# Searching crystals of space group P3m1 that contain arsenic for a target minimum direct gap

Goal: among 13 crystals of space group P3m1 that contain arsenic, one with a minimum direct gap of 0.861 eV, within 0.080 eV. Candidates run one by one with HSE06 in VASP. Geometries come from an earlier relaxation with PBE.

Each candidate with its known mean atomic mass:

| candidate | mean atomic mass (u) |
|---|---|
| Al3Sb2As | 67 |
| Ga3InAsP3 | 61 |
| In3AsP2 | 80 |
| GaIn2As3 | 87 |
| Al3SbAsP | 51 |
| AlGa2As3 | 65 |
| AlSbAsP | 64 |
| GaAlAs2 | 62 |
| Al4SbAs2P | 51 |
| Al4Sb3As | 69 |
| Al3As2P | 44 |
| Ga3AsP2 | 58 |
| Al3AsP2 | 36 |

The choice is guided by earlier results for crystals of space group P3m1 that contain arsenic: where the mean atomic mass is higher, the minimum direct gap is mostly smaller.

First candidate: AlGa2As3, minimum direct gap 1.340 eV.

To bring the result down, Al4Sb3As was tried, having a higher mean atomic mass of 69 u. It gives 0.870 eV.

It is within tolerance, so this is the crystal sought.